The search covers 10 crystals that contain cadmium, with the goal of a band gap of 1.65 eV within 0.06 eV. One candidate at a time is calculated with PBEsol, run in Elk. All crystals were first relaxed with PBE, and the calculations were then performed on the relaxed structures. The table below gives the known mean atomic mass of every candidate.

| candidate | mean atomic mass (u) |
|---|---|
| RbCdCl3 (cubic perovskite) | 61 |
| Cd2TeSe (P-4m2) | 108 |
| HgCdSe2 (P-4m2) | 118 |
| CdSe (wurtzite) | 96 |
| CdTe (NiAs type) | 120 |
| In2Cd (antifluorite) | 114 |
| CdS (zinc blende) | 72 |
| CdTe (zinc blende) | 120 |
| CdHgTeS (P3m1) | 118 |
| KCdCl3 (cubic perovskite) | 52 |

Among crystals that contain cadmium, a higher mean atomic mass has mostly gone together with a smaller band gap in earlier results, and the search uses this as a guide. We begin with CdSe, for which the calculation gives 0.41 eV. The result lies below the target, so the next choice is KCdCl3, with a lower mean atomic mass of 52 u. This gives 1.64 eV. Its result matches the target of 1.65 eV within the tolerance, so the search stops after two runs with this crystal.